We searched for the strain along [0001] under uniaxial stress that brings the mean nearest-neighbour distance of YSc (WC type) to 3.3391 Å within 0.0030 Å, using PBEsol in GPAW 26.7.0. No setting other than -0.75, 0, +0.75 and +1.5 % can be run.

First result: 3.3200 Å, at 0 %. Because stretching a crystal usually moves its atoms apart, a result that is too low points to +1.5 %. That run gives 3.3482 Å. A linear estimate from the last two runs puts the target at about +1.02 %, so we run the closest setting, +0.75 %, and get 3.3341 Å. The search ends without a match. The target, 3.3391 Å, lies between the results for the neighbouring settings +0.75 % and +1.5 %, yet both miss it by more than the tolerance. +0.75 % comes closest, at 3.3341 Å. Linear interpolation puts the target near +1.02 %.